Matching a target density of states near the Fermi level within crystals of space group R-3m

The question here is which of 11 crystals of space group R-3m has a density of states near the Fermi level of 0.276 states/eV per atom, within 0.030 states/eV per atom. We calculate the density of states near the Fermi level for one candidate at a time with HSE06 in the unnamed plane-wave code. The crystal structures had been relaxed with r2SCAN before these calculations.

We already have the mean atomic mass for each candidate, so we list it here:

| candidate | mean atomic mass (u) |
|---|---|
| Sc2GeS | 48.7 |
| PtIr | 193.7 |
| Zr3NbC2N2 | 52.3 |
| LuZrN2 | 73.6 |
| MgGa3Ni4 | 58.5 |
| Sc2AsSe | 61.0 |
| Sc4GaPt3 | 104.3 |
| Sb3Te2 | 124.1 |
| NbVC2 | 42.0 |
| RhIr | 147.6 |
| Pd | 106.4 |

The choice is guided by a trend seen in earlier results for crystals of space group R-3m: the ones with a higher mean atomic mass mostly have a higher density of states near the Fermi level. The first candidate is Sc2AsSe, and its density of states near the Fermi level comes out as 0.337 states/eV per atom. To bring the value down, we choose a crystal with a lower mean atomic mass, namely Zr3NbC2N2 (52.3 u). The result is 0.276 states/eV per atom. Zr3NbC2N2 meets the target with 0.276 states/eV per atom, close enough to 0.276 states/eV per atom. That took two runs.